## Biaxial strain in the (001) plane required for a target volume per atom in BiSbO4 (Cmmm)

At which biaxial strain in the (001) plane does the volume per atom of BiSbO4 (Cmmm) come to 14.551 Å³, within 0.030 Å³? Calculations with LDA in CP2K answer this. Runs are possible at -1.6, -0.8, 0, +0.8 and +1.6 % and at no other setting.

The first run, at 0 %, gives 14.249 Å³. So far the result is too low. It is known that stretching a crystal usually gives it more volume, and this points to +0.8 % as the next setting. That run gives 14.395 Å³.

Drawing a straight line through the last two results gives about +1.65 % for the target. The closest setting that can be run is +1.6 %. It gives 14.545 Å³. This is within the tolerance, so the search ends here after three runs.